**Candidates among crystals of four elements for a wanted effective electron mass**

Here is how I searched 13 crystals of four elements for an effective electron mass of 1.0 mₑ, within 0.1 mₑ. The runs used mBJ in VASP 6.6.1, one candidate at a time. I didn't relax the structures with the method used here. They had been relaxed with PBE beforehand. Here is the band gap of each candidate from earlier calculations.

| candidate | band gap (eV) |
|---|---|
| SiGeSn2O8 (Cmm2) | 2.9 |
| AlGaCu2O4 (C2/m) | 1.6 |
| LaLuNb2O8 (I-4) | 4.8 |
| LiZr2SbO6 (P4/mmm) | 2.6 |
| TaSn2BiO6 (Pmm2) | 2.5 |
| SnPbTeS (R3m) | 0.7 |
| Ca4SnPbO8 (P2/m) | 3.1 |
| Al6GaBN8 (P-42m) | 4.7 |
| YScIn2N4 (Pmm2) | 2.2 |
| KCa4AsO3 (P-6m2) | 3.1 |
| Li3PSe2S2 (Fmm2) | 3.1 |
| In4SbAsP2 (P-42m) | 0.4 |
| Ba2TiPbO6 (Fm-3m) | 1.7 |

Earlier results help here. For crystals of four elements, those with a larger band gap mostly show a larger effective electron mass. So the band gap guides the search.

I started with LaLuNb2O8, which gave 4.0 mₑ.

Too high. Next was SnPbTeS, with a smaller band gap of 0.7 eV. The result was 0.2 mₑ.

Drawing a straight line through the last two points gives a band gap of roughly 1.6 eV. AlGaCu2O4, at 1.6 eV, is the nearest one left. It gave 0.6 mₑ.

A linear estimate from the last two results points to a band gap near 2.5 eV. The closest remaining candidate is TaSn2BiO6 (2.5 eV). The result was 1.0 mₑ.

This one fits, so I stopped here.